I want to know at which biaxial strain in its plane the electron affinity of CrCl3 (single layer) comes to 4.65 eV, within 0.01 eV. To find out, I run PBEsol calculations in VASP 6.6.1. I can only run the calculation at the following settings: -1.5, 0, +1.5 and +3 %.

I start with a run at 0 % and obtain 4.70 eV.
The value so far is too high, but I do not yet know which way to go. A second run at +3 % gives 4.93 eV.
The last step went the wrong way, so I try -1.5 %, on the other side. It gives 4.65 eV.
The result is close enough to the target, so I end the search after three runs.